**Finding the strain along [001] under uniaxial stress at which ZrO2 (P4_2/nmc) reaches a given minimum direct gap**

The task is to find the strain along [001] under uniaxial stress at which ZrO2 (P4_2/nmc) has a minimum direct gap of 3.99 eV, within 0.04 eV, using PBEsol in FLEUR. Calculations are available only at the following settings: -3, -1.5, 0, +1.5 and +3 %.

The first run, at 0 %, gives 4.10 eV. Since the value is too high and its trend unknown, a second run is made at +1.5 %. It yields 4.13 eV. Since the last step went in the wrong direction, the search turns to −1.5 %, which gives 3.92 eV. The search ends without a setting that meets the target. The settings −1.5 % and 0 % are adjacent, and their results enclose 3.99 eV, yet both lie outside the tolerance. Of the two, −1.5 % comes closest with 3.92 eV. Interpolating linearly gives about −0.9 %.